Maximum zone-centre phonon frequency without LO shift as a selection criterion for crystals of four elements

From a set of 10 crystals of four elements, a crystal with a maximum zone-centre phonon frequency without LO shift of 1358.93 cm⁻¹, allowing a deviation of 20.00 cm⁻¹, is to be found. Each candidate is calculated individually in SevenNet 0.13.0 at the SevenNet-l3i5 level.

Earlier calculations provide the mean nearest-neighbour distance for each candidate. These values are collected below.

| candidate | mean nearest-neighbour distance (Å) |
|---|---|
| CsTi2InO6 (P4/mmm) | 2.109 |
| CrMoCN (P3m1) | 2.059 |
| CdSi2SnO6 (C2/c) | 1.769 |
| Ba2HfGeO6 (P4/mmm) | 2.167 |
| Mn6NiIrN2 (Fm-3m) | 2.093 |
| CaLi2Mn3O8 (R-3m) | 1.931 |
| Ca3Nb2SnO9 (P-3m1) | 2.114 |
| CoNiRuGe6 (P3m1) | 2.449 |
| BaGeH2O4 (I-42d) | 1.489 |
| Bi4PIO4 (C2/m) | 2.427 |

In earlier results for crystals of four elements, the maximum zone-centre phonon frequency without LO shift is mostly lower when the mean nearest-neighbour distance is larger. The selection of candidates is based on this. The search starts with Ca3Nb2SnO9, which gives 783.00 cm⁻¹. A smaller mean nearest-neighbour distance is sought in the next candidate because the last result lies below the target. This leads to BaGeH2O4, with 1.489 Å, which gives 1353.66 cm⁻¹. This is within the tolerance around the target of 1358.93 cm⁻¹, so this crystal is the one sought. The search is ended after two runs.